The task is to find the biaxial strain in the (001) plane at which AlRu (CsCl type) has a volume per atom of 13.79 Å³. A result within 0.02 Å³ counts. We use SevenNet-0 in SevenNet. The available settings are 0, +0.8, +1.6 and +2.4 %. No values in between can be computed here.

Run one, at 0 %, gives 13.60 Å³. We are too low at the moment. Recall that stretching a crystal usually gives it more volume. This points us to +0.8 %, which gives 13.70 Å³. Draw a straight line through the last two runs. It reaches the target at about +1.52 %. The nearest available setting is +1.6 %. It gives 13.80 Å³. This is within the tolerance, and the search ends. In total we made three runs.